**The lattice parameter a of YAlO3 (cubic perovskite) as a function of pressure**

At which pressure does YAlO3 (cubic perovskite) reach a lattice parameter a of 3.6951 Å, within 0.0060 Å? We answer this with PBE calculations in VASP. The available settings are 0, 5, 10 and 15 GPa, and runs are limited to these.

At 5 GPa, the first result is 3.6838 Å.

So far the result is too low. Given that pressure usually shortens the lattice parameters, 0 GPa is the natural next step, and it gives 3.7129 Å. Closest to 3.6951 Å is 5 GPa, with 3.6838 Å, but it still lies outside the tolerance, as does its neighbour in the pair 0 GPa and 5 GPa. The target lies between their results. Drawing a straight line between them, it would be met at about 3.1 GPa.